### Finding the biaxial strain in the (100) plane that gives Fe2PdPt (P4/mmm) a chosen volume per atom

The task is to find the biaxial strain in the (100) plane at which the volume per atom of Fe2PdPt (P4/mmm) reaches 13.45 Å³, within 0.02 Å³. We answer this with optB86b-vdW calculations in VASP. Calculations are available only at the following settings: -3, -2, -1 and 0 %.

At 0 %, the first calculation gives 13.55 Å³. So far the result is too high, and stretching a crystal usually gives it more volume. The search therefore moves to −2 %, on the side that corrects this, and obtains 13.32 Å³. The linear estimate from the last two runs is about −0.9 %, so the next run is at −1 %, the nearest available setting. It gives 13.44 Å³. This meets the target within the tolerance, and the search is complete after three runs.